The aim is to find the strain along [001] under uniaxial stress that gives Si2GeO6 (C2) a transverse strain of 0.088 %, within 0.020 %. This is worked out with a series of calculations using rigid-ion Morse in LAMMPS 22 Jul 2025. The choice is limited to the settings that can actually be calculated, namely -2, -1, +1 and +2 %.

We start at +1 % and get -0.082 %. With the current value too low, we can use a simple physical fact. A crystal that is stretched in one direction usually shrinks across it. Following this, the search moves to -2 % and obtains 0.243 %. The linear estimate from the last two runs is about -0.6 %. The nearest setting to that is -1 %, and the run there gives 0.100 %. That does it. At -1 %, the result of 0.100 % meets the target of 0.088 %, after three runs.